We search 11 crystals that contain tin for a band gap of 0.355 eV, within 0.080 eV. One candidate is calculated at a time, with PBE in SIESTA. The crystal structures were relaxed with PBEsol before these calculations. Known mean atomic mass of each candidate:

| candidate | structure | mean atomic mass (u) |
|---|---|---|
| Si3GeSnC | P1 | 47.9 |
| SnSO | P2_13 | 55.6 |
| K2SnO3 | Pnma | 40.8 |
| AgSn | R-3m | 113.3 |
| Ni3Ag2Sn2 | C2/m | 89.9 |
| NiCu2Sn | Pmn2_1 | 76.1 |
| Mg2GeSnN4 | Pc | 37.0 |
| Ag5Pd4Sn3 | P3m1 | 110.1 |
| Co3NiSn2 | Amm2 | 78.8 |
| Si7SnC8 | P3m1 | 25.7 |
| GeSnTe2 | R3m | 111.6 |

Earlier results for crystals that contain tin show that those with a higher mean atomic mass mostly have a smaller band gap. This guides the choice.

1. The first candidate is AgSn. Its band gap comes out as 0.000 eV.
2. This falls short. The next candidate, Ni3Ag2Sn2, has a lower mean atomic mass of 89.9 u. Its result is 0.000 eV.
3. This is too low. So a crystal with a lower mean atomic mass is next: NiCu2Sn, with 76.1 u. It gives 0.000 eV.
4. Too low. We pick a candidate with a lower mean atomic mass, Si3GeSnC (47.9 u). The result is 0.308 eV.

This is the one that was looked for. The search stops after four runs.